The aim is to find the share of Ga replaced by Sc at which ZnGa2O4 (spinel) has a formation energy of -2.3202 eV/atom, to within 0.0600 eV/atom. Calculations use r2SCAN+D3(BJ) in the unnamed code. Calculations can be done at 0, 25, 50, 75 and 100 % only.

First run: 0 %, giving -2.0448 eV/atom. The search started at an end of the range. That result is too high. The remaining settings all lie on one side. We run 25 % next and obtain -2.3141 eV/atom. This lies within the tolerance. The search stops here, after two runs.